## Searching among crystals of space group P4/mmm for a chosen formation energy

Among 8 crystals of space group P4/mmm, I looked for one with a formation energy of -2.082 eV/atom within 0.090 eV/atom, calculating the formation energy with PBEsol in VASP 6.6.1 for one candidate at a time.

The following table gives the previously calculated mean nearest-neighbour distance for each candidate.

| candidate | mean nearest-neighbour distance (Å) |
|---|---|
| Co4Ni5Mo3 | 2.4963 |
| CdPd | 2.8091 |
| Sr2RuSnO6 | 2.1426 |
| Sr2VPO6 | 1.9846 |
| Nd2HgSnO6 | 2.1960 |
| LuYTl6 | 3.2835 |
| Lu2MgSnO6 | 2.0472 |
| Ti3AlRu2 | 2.6387 |

Within crystals of space group P4/mmm, earlier calculations show that the formation energy mostly rises together with the mean nearest-neighbour distance, such that a larger mean nearest-neighbour distance means a higher formation energy. The search followed this trend.

I began with Nd2HgSnO6 and found a formation energy of -1.826 eV/atom. That is too high. Moving to a smaller mean nearest-neighbour distance, I calculated Lu2MgSnO6, whose mean nearest-neighbour distance is 2.0472 Å, and found -2.449 eV/atom. A linear estimate from the last two results places the target near a mean nearest-neighbour distance of 2.1349 Å. The nearest remaining candidate is Sr2RuSnO6, with 2.1426 Å, which gave -2.069 eV/atom. With this result inside the tolerance, I identified this crystal as the one sought.